The aim is to find, by calculation with PBE in VASP, the strain along [0001] under uniaxial stress for which the minimum direct gap of Cs2GaAgCl6 (P-3m1) equals 2.365 eV within 0.006 eV. Calculations are available at 0, +0.8, +1.6 and +2.4 % and at no other settings.

We begin at +2.4 %, where the calculation yields 2.480 eV.

Too high a value from the first run, made at the end of the available range, leaves only one direction open. The next run therefore uses +0.8 % and gives 2.403 eV.

The linear estimate from the last two runs is about +0.01 %, and the nearest available setting, 0 %, yields 2.362 eV.

Here the result agrees with the target of 2.365 eV to within the tolerance, and the search closes after three runs.